Task: find the pressure at which RbPbBr3 (cubic perovskite) has a density of 4.467 g/cm³ ± 0.050 g/cm³, using PBE in CP2K 2026.2. You can run the calculation at 0, 2, 4 and 6 GPa, but at no other setting.

The first run, at 0 GPa, gives 4.109 g/cm³. So far the result is too low, and pressure raises the density. The search therefore moves to 2 GPa and obtains 4.479 g/cm³. The result is close enough to 4.467 g/cm³, and the search ends here. By interpolation, the setting for exactly 4.467 g/cm³ is about 1.94 GPa.